For PbTe (rock salt) I looked for the pressure that gives a minimum direct gap of 0.628 eV, accepting a deviation of up to 0.010 eV. The calculations were done with PBEsol in VASP. I can run the calculation at 0, 1, 2 and 3 GPa and at no other setting.

Starting point: 0 GPa, with a result of 0.650 eV. The first run was at the end of the setting range, and its value was too high. With only one direction left, I moved to 2 GPa, which gave 0.556 eV. Somewhere between 0 GPa and 2 GPa the result should pass the target. At 1 GPa, inside that range, I get 0.602 eV. Conclusion: no available setting gives 0.628 eV within tolerance. The results for 0 GPa and 1 GPa, which sit next to each other, fall on either side of it. 0 GPa comes closest with 0.650 eV. Interpolating linearly between the two, I expect the target at about 0.5 GPa.